Calculations with LDA in ABINIT are used to determine the biaxial strain in the (001) plane at which the density of CaS (rock salt) equals 2.751 g/cm³, within a tolerance of 0.007 g/cm³. Only the settings -1.5, -0.75, 0, +0.75 and +1.5 % can be used in the calculations.

We begin at 0 % and obtain 2.785 g/cm³. Because the current value is too high and stretching a crystal usually lowers its density, the setting is moved accordingly. The run at +1.5 % gives 2.715 g/cm³. The last two runs suggest, by a linear estimate, a setting of about +0.73 %. The closest one available is +0.75 %, and it yields 2.749 g/cm³. The result falls within the tolerance, and the search stops after three runs.